# Finding the strain along [110] under uniaxial stress that gives Cu7Ir (P4/mmm) a chosen transverse strain

For Cu7Ir (P4/mmm), what strain along [110] under uniaxial stress gives a transverse strain of -0.552 % within 0.050 %? Calculations with PBEsol, done in GPAW, will tell us. The calculations can only be run at the following settings: -1.5, -0.75, +0.75 and +1.5 %.

To start, we try -0.75 %, which gives 0.261 %. The result so far is too high. Since a crystal that is stretched in one direction usually shrinks across it, the next setting should lie on the side that corrects this, so we ran +0.75 %, which gave -0.273 %. From a linear estimate based on the last two runs, about +1.53 % should reach the target. The closest setting available is +1.5 %, giving -0.548 %. That is close enough to the target of -0.552 %, and no further runs were needed. In total the search took three runs.